Among 13 point defects in crystals that contain oxygen, we seek one with a defect formation energy of 8.74 eV to within 0.30 eV, calculating the defect formation energy with PBEsol in Quantum ESPRESSO for one candidate at a time.

The candidates are listed below together with their outward shift of the neighbours, as obtained in earlier calculations.

```
candidate  crystal structure                                                                  defect  mean outward shift of neighbours (Å)
Ba2ZrHfO6              Fm-3m                                     Zr-on-Hf antisite, cell of 40 atoms                                  0.01
ZrSi3O8                   P3                              Si vacancy (site 3 of 3), cell of 35 atoms                                  0.01
LaAlO3                  Imma                               O vacancy (site 2 of 2), cell of 39 atoms                                  0.00
Zr3HfO8                P-42m                       Hf-on-Zr antisite (site 2 of 2), cell of 24 atoms                                 -0.01
BaTi2PbO6               Amm2                               O vacancy (site 2 of 4), cell of 29 atoms                                  0.14
NiO                     R-3m                                             O vacancy, cell of 27 atoms                                 -0.13
BaZr2PbO6               Pmm2                               O vacancy (2-fold site), cell of 29 atoms                                  0.05
TiGeO4                  Cmmm                     O vacancy (next to 1 Ge and 2 Ti), cell of 23 atoms                                 -0.15
ZrHfO4                 P-4m2                              O vacancy (next to 2 Zr), cell of 23 atoms                                 -0.06
AlInO3              P6_3/mmc                                            In vacancy, cell of 29 atoms                                  0.23
MgZnO2                  R-3m  Mg vacancy, +2.4% biaxial strain in the (0001) plane, cell of 27 atoms                                  0.19
SiGeO4                C222_1                               O vacancy (site 1 of 2), cell of 23 atoms                                 -0.28
MgZn3O4                   Pm                              Zn vacancy (site 2 of 3), cell of 31 atoms                                  0.19
```

For point defects in crystals that contain oxygen, earlier data suggest that the defect formation energy is mostly higher where the outward shift of the neighbours is larger, which is used to direct the search.

The first candidate, the Mg vacancy in MgZnO2, gives a defect formation energy of 7.24 eV. As this falls short of the target, a crystal with a larger outward shift of the neighbours is chosen next: the In vacancy in AlInO3, with 0.23 Å, which gives 8.84 eV. The target is reproduced within the tolerance, and this crystal is accordingly selected.